The task is to find, among 12 crystals that contain titanium, a crystal whose formation energy is -2.8755 eV/atom, within 0.1000 eV/atom. Each candidate is calculated in turn with SevenNet-l3i5 as implemented in SevenNet 0.13.0. The table below lists the mean nearest-neighbour distance of the candidates, as obtained in earlier calculations.

| candidate | mean nearest-neighbour distance (Å) |
|---|---|
| Ti2Co (I4/mmm) | 2.5953 |
| TiTaC2 (R-3m) | 2.2010 |
| BaSrTi2O6 (Amm2) | 2.0770 |
| TiIr3O8 (C2/m) | 1.9836 |
| ZrTiSn2O6 (R3m) | 2.0277 |
| TiMoN (I4_1md) | 2.0722 |
| TiSi3O8 (R3m) | 1.6358 |
| TiAlCo (half-Heusler) | 2.5412 |
| Ti3Co3SiGe2 (P-6) | 2.4275 |
| La2Ti2SeO5 (P4/mmm) | 2.1988 |
| TiNiSi2 (Pmn2_1) | 2.4325 |
| ZrTiSnPbO6 (Pmm2) | 2.0274 |

The choice of the next candidate follows a tendency seen in earlier results for crystals that contain titanium, where a larger mean nearest-neighbour distance mostly goes with a higher formation energy.

A first calculation for BaSrTi2O6 yields -3.1141 eV/atom. This is too low, so a crystal with a larger mean nearest-neighbour distance comes next: TiTaC2, whose mean nearest-neighbour distance is 2.2010 Å. It gives -0.8211 eV/atom. The result lies above the target. Moving to a smaller mean nearest-neighbour distance, we calculate La2Ti2SeO5 (mean nearest-neighbour distance 2.1988 Å) and find -2.8146 eV/atom. No further crystals need to be examined, since this one meets the target within the tolerance.